We searched for the biaxial strain in the (010) plane that brings the minimum direct gap of WMo3Te6S2 (Imm2) to 0.466 eV within 0.009 eV, calculating each setting with MS2 in VASP 6.6.1. We took structures that had already been relaxed with r2SCAN+rVV10. Calculations are available only at 0, +0.5, +1 and +1.5 %, so the answer is limited to these settings.

The search began at 0 %, where the value is 0.586 eV.

With the first run at an extreme setting giving too high a value, there was only one way to go, and +1 % was run next, giving 0.485 eV.

The last step helped but did not go far enough, so +1.5 %, further along, came next and gave 0.439 eV.

None of the available settings gives a result within the tolerance of the target. The target, 0.466 eV, sits between the results at the adjacent settings +1 % and +1.5 %. The closer one is +1 %, at 0.485 eV, and linear interpolation places the target at roughly +1.21 %.